For LiBi (P4/mmm), the pressure is varied until the lattice parameter c lies within 0.01 Å of 4.26 Å. The lattice parameter c at each setting is calculated with r2SCAN in VASP 6.6.1. Runs are available only at 0, 1, 2 and 4 GPa.

We begin at 2 GPa and obtain 4.14 Å.

The current value is too low, and pressure usually shortens the lattice parameters. This points to 0 GPa as the next setting. It gives 4.26 Å.

The value falls inside the tolerance, and the search ends here.